In this exercise I search 14 crystals that contain hafnium for a formation energy of -1.3410 eV/atom, within 0.0400 eV/atom, calculating one candidate at a time with PBE+D3(BJ) in VASP 6.6.1.

For each candidate, the mean nearest-neighbour distance is known from earlier work, and I collect the values in the following table.

```
candidate,mean nearest-neighbour distance (Å)
ZrHfBr4Cl4 (P2),2.47
HfPtSe3S (P3m1),2.55
Hf2TaSe2S4 (P-3m1),2.54
ZrHfSn2S8 (P3m1),2.56
HfTaSe2S2 (Pm),2.53
HfTiSe4 (P-3m1),2.61
ZrHf2S6 (C2/m),2.54
HfPdTe2Se2 (Pm),2.63
HfVPtSe6 (P3m1),2.56
HfPtSnSe6 (P3m1),2.64
Hf2TiSe6 (C2/m),2.61
HfTiTe10 (Amm2),2.86
Hf2TaSeS5 (P3m1),2.53
Hf4TiSe10 (C2/m),2.63
```

Among crystals that contain hafnium, earlier results show that a larger mean nearest-neighbour distance mostly comes with a higher formation energy. So I use the mean nearest-neighbour distance to decide which candidate to try.

1. The first candidate is Hf4TiSe10, and its formation energy comes out as -1.2828 eV/atom.
2. This is too high, so I take a crystal with a smaller mean nearest-neighbour distance next: HfTiSe4, whose mean nearest-neighbour distance is 2.61 Å. It gives -1.2084 eV/atom.
3. This does not follow the rule of thumb: the result for HfTiSe4 is further from the target. So mean nearest-neighbour distance is not everything, and the search goes on. Since the value is too high, I move to HfVPtSe6, whose mean nearest-neighbour distance is smaller at 2.56 Å. The result is -0.7529 eV/atom.
4. The result for HfVPtSe6 moved away from the target, against the rule of thumb, so mean nearest-neighbour distance is not all that counts. I continue the search. I need a lower value, so I go to a crystal with a smaller mean nearest-neighbour distance. For ZrHfBr4Cl4, with 2.47 Å, I get -1.7870 eV/atom.
5. This is too low, so I take a crystal with a larger mean nearest-neighbour distance next: Hf2TaSe2S4, whose mean nearest-neighbour distance is 2.54 Å. It gives -1.3523 eV/atom.

This is the crystal I was after, which ends the search.